# Tuning the mean nearest-neighbour distance of GeSnTe2 (Pm) by biaxial strain in the (001) plane

The question is: what biaxial strain in the (001) plane brings the mean nearest-neighbour distance of GeSnTe2 (Pm) to 2.9091 Å, to within 0.0004 Å? The calculations use PET-OMat-S in UPET 0.3.1. Only the following settings can be used in a run: 0, +1, +2 and +3 %.

The first run, at 0 %, gives 2.9012 Å. The next run uses +2 % and gives 2.9072 Å. This choice follows from two facts: the value so far is too low, and stretching a crystal usually moves its atoms apart. A linear estimate from the last two runs puts the target near +2.6 %. We use the closest available setting, +3 %. It gives 2.9092 Å. The result meets the target of 2.9091 Å within the tolerance. The search stops here.

The table below lists all runs described above, in the order in which they were made.

| strain (%) | mean nearest-neighbour distance (Å) |
|---|---|
| 0 | 2.9012 |
| 2 | 2.9072 |
| 3 | 2.9092 |